Which share of In replaced by Ga gives AlIn4As3P2 (Cm) a density of 4.539 g/cm³, within 0.020 g/cm³? Each run is an r2SCAN calculation in VASP 6.6.1. The available settings are 0, 25, 50, 75 and 100 %, and no runs can be made at other values.

Initial setting 0 % gives 4.914 g/cm³. With the first run at one end of the range and its value too high, there is only one direction left to search. 50 % comes next and yields 4.755 g/cm³. The last step moved toward the target but fell short, so 100 % is next. It gives 4.527 g/cm³. This is within the tolerance, so the search ends. An interpolation between runs gives about 97.4 % for exactly 4.539 g/cm³.

Each run from the text above is listed below in the sequence in which it was done.

```
share replaced (%)  density (g/cm³)
0                             4.914
50                            4.755
100                           4.527
```